### Density of AlInCu2O4 (P-3m1) and the biaxial strain in the (10-10) plane required for a given value

Which biaxial strain in the (10-10) plane gives AlInCu2O4 (P-3m1) a density of 5.713 g/cm³, to a tolerance of 0.010 g/cm³? Runs with PBEsol in SIESTA 5.4.2 settle the question. Calculations are available at the following settings only: -2, -1, 0, +1 and +2 %.

At 0 %, the starting point, the result is 5.796 g/cm³. The search has so far produced a value that is too high. Because stretching a crystal usually lowers its density, it proceeds to +1 %, where the result is 5.738 g/cm³. Since the last step helped but fell short, the setting is taken further, to +2 %, where the result is 5.675 g/cm³. Between the adjacent settings +1 % and +2 % the result passes through the target of 5.713 g/cm³, but neither value is within the tolerance. The best available is +1 %, at 5.738 g/cm³. By linear interpolation the target would be reached at about +1.4 %.